Crystals of space group P4/mmm that contain selenium: screening by density

Which of 11 crystals of space group P4/mmm that contain selenium has a density of 8.2 g/cm³, within 0.1 g/cm³? Candidates are calculated one at a time with LDA in CP2K 2026.2. Known mean atomic mass for all candidates:

| candidate | mean atomic mass (u) |
|---|---|
| SnPbSe2 | 120.96 |
| Mg2Ge2Te3Se | 81.96 |
| Zn3InSe3S | 72.49 |
| Ge2SeS | 64.07 |
| Ge2Sn2TeSe3 | 93.40 |
| Cd2SeS | 83.96 |
| SeS | 55.52 |
| CdSnTeSe | 109.42 |
| Pb2TeSe | 155.24 |
| In2SeS | 85.17 |
| Ge4Se3S | 69.94 |

Within crystals of space group P4/mmm that contain selenium, earlier results mostly pair a higher mean atomic mass with a higher density. The selection follows this.

1. Starting with Ge4Se3S, the result is 5.7 g/cm³.
2. With the value too low, SnPbSe2 comes next for its higher mean atomic mass of 120.96 u, and it gives 7.6 g/cm³.
3. The result lies below the target, so the search moves to a higher mean atomic mass. Pb2TeSe, at 155.24 u, gives 8.7 g/cm³.

Ending the search at this point. The runs made so far, read together with the search rule, place the mean atomic mass of the wanted crystal between 120.96 u and 155.24 u. No candidate left untried has a mean atomic mass in that interval. The nearest we came was Pb2TeSe's value of 8.7 g/cm³.